A minimum optical phonon frequency of 41.3 cm⁻¹, within 3.0 cm⁻¹, is wanted from one of 9 crystals of space group R3m. Calculations with MACE-MPA-0+D3(BJ) in MACE test the candidates one after another.

The mean atomic mass is already known for each candidate.

| candidate | mean atomic mass (u) |
|---|---|
| Ga5SbAs2P2 | 68.2 |
| InBi3S6 | 93.4 |
| AlGaIn3As5 | 81.6 |
| Al2AsP | 40.0 |
| Li2Mg2CO | 15.1 |
| ZnSnSe2 | 85.5 |
| In5SbAs2P2 | 90.8 |
| InSbSe3 | 94.7 |
| Al5SbAs2P2 | 46.8 |

Earlier results on crystals of space group R3m show mean atomic mass and minimum optical phonon frequency moving in opposite directions in most cases. So a higher mean atomic mass points to a lower minimum optical phonon frequency. We start with InBi3S6, which gives 18.7 cm⁻¹. That is too low. So we take a crystal with a lower mean atomic mass: ZnSnSe2, at 85.5 u. It gives 29.8 cm⁻¹. With a straight line through the last two results, we expect the target near a mean atomic mass of 77.3 u. We take AlGaIn3As5 (81.6 u) and get 31.1 cm⁻¹. This lies below the target. We move to a lower mean atomic mass and pick Ga5SbAs2P2 (68.2 u). It gives 39.1 cm⁻¹. This crystal fits. No further candidate is needed.